**Screening crystals of space group P-43m for a target effective electron mass**

In this protocol the effective electron mass of 8 crystals of space group P-43m is calculated one crystal after the other with PBE+D3(BJ) in SIESTA 5.4.2 until one of them reaches 0.16 mₑ within 0.01 mₑ.

Earlier calculations provide the band gap for every candidate, and these values are collected in the table below.

| candidate | band gap (eV) |
|---|---|
| Mg3Ag2Te4 | 1.1 |
| Mg3Ag2S4 | 1.3 |
| Zn3CdO4 | 0.5 |
| Mg3Ag2Se4 | 1.0 |
| MgZn3O4 | 1.4 |
| Na2Cd3Te4 | 1.1 |
| CaZn3O4 | 1.6 |
| Cd4S3O | 0.5 |

For crystals of space group P-43m, earlier results indicate that a larger band gap mostly comes with a larger effective electron mass, so the next candidate is picked accordingly. The first candidate is Mg3Ag2Se4, for which the effective electron mass comes out as 0.10 mₑ. Since the result lies below the target, we turn to a crystal with a larger band gap, namely MgZn3O4 at 1.4 eV. It gives 0.21 mₑ. To bring the value down toward the target, a crystal with a smaller band gap is chosen next: Mg3Ag2Te4, at 1.1 eV, which gives 0.10 mₑ. From the last two results on a straight line, the target lies at about 1.3 eV in band gap. The run on Mg3Ag2S4 (1.3 eV) gives 0.15 mₑ. With this value inside the tolerance, the crystal sought has been found, and the search ends after four runs.